## Search among sheets that contain indium for a target interlayer binding energy

The question was which of 9 sheets that contain indium has an interlayer binding energy of 0.1741 J/m², within 0.0050 J/m². We calculated the interlayer binding energy for one candidate at a time with PET-OMat-S+D3(BJ) in UPET 0.3.1. The layer spacing of each candidate was already known from earlier calculations and is listed below.

```
candidate                        form  layer spacing (Å)
InTe             parallel, Te over Te             9.5355
AlInO3         turned 180°, O over Al             7.3248
GaInS2            parallel, S over In             7.8803
InSe       parallel, Se over a hollow             8.2985
InS             turned 180°, S over S             8.7795
InSbTeSe2        parallel, Te over Se            10.3641
GaInSeS    parallel, Se over a hollow             8.0061
In2SeS            parallel, Se over S             8.9138
GaInTeS        turned 180°, S over Ga             8.1587
```

Earlier results for sheets that contain indium showed that those with a larger layer spacing mostly have a lower interlayer binding energy. This guided the choice of candidates.

A first calculation for GaInS2 gave 0.2867 J/m². Since the result was too high, we chose InTe, with a larger layer spacing (9.5355 Å). Its result was 0.1727 J/m². It was within the tolerance, so this crystal was the one sought and the search stopped.